This workflow looks for the pressure that brings the density of PbTe (rock salt) to 8.69 g/cm³, allowing a deviation of 0.02 g/cm³, and answers the question with PBEsol calculations in Quantum ESPRESSO 7.5. No runs can be made between the listed settings, which are 0, 0.5, 1, 1.5 and 2 GPa.

The first run, at 0 GPa, gives 8.35 g/cm³.

The latest result is too low. The next setting is taken from the side indicated by the fact that pressure raises the density, so the search proceeds to 1 GPa, where the value is 8.52 g/cm³.

Drawing a straight line through the two most recent results puts the target near 2.00 GPa, so the next run uses the closest available setting, 2 GPa, and obtains 8.69 g/cm³.

The value is close enough to the target, and the workflow ends the search at this point.

For reference, the runs described so far are listed below in the order in which they were performed.

| pressure (GPa) | density (g/cm³) |
|---|---|
| 0 | 8.35 |
| 1 | 8.52 |
| 2 | 8.69 |